Among 15 crystals that contain oxygen, we look for an exciton binding energy of 0.524 eV, within 0.080 eV. Calculations with G0W0+BSE in VASP 6.6.1 test the candidates one after another. Each crystal structure was first relaxed with HSE06, then used in these calculations.

We start from earlier calculations. They give the following energy of the first bright exciton for the candidates.

```
candidate	structure	first bright exciton (eV)
Li8GeSnO8	Amm2	4.9
Y2O3	P-3m1	6.3
Li8TiSnO8	Amm2	4.8
TiSiO4	F-43m	5.7
Sc3In3WO12	R3	4.4
TiGeO4	I-4	5.9
TiO2	P6_3/mmc	5.3
TiSi3O8	P3m1	5.5
KNbO3	P4mm	3.3
NbAlO4	C2/m	5.5
Na2InH4ClO4	P4/nmm	5.3
Ta2O5	C2/m	5.0
GeSnO4	I-4	5.2
Sc3Ga3WO12	R3	4.7
TiO2	Pnma	3.7
```

Among crystals that contain oxygen, a higher energy of the first bright exciton mostly goes with a larger exciton binding energy. Earlier results show this. We use it to pick the next candidate.

1. The search begins with Na2InH4ClO4. It gives 1.407 eV.
2. Above target, so the search turns to a lower energy of the first bright exciton. Sc3In3WO12 has 4.4 eV and gives 0.893 eV.
3. A straight line through the last two results puts the target at an energy of the first bright exciton of about 3.8 eV. Of those left, TiO2 (Pnma) comes nearest, at 3.7 eV. It gives 0.541 eV.

This is within the tolerance. It is the crystal we were looking for.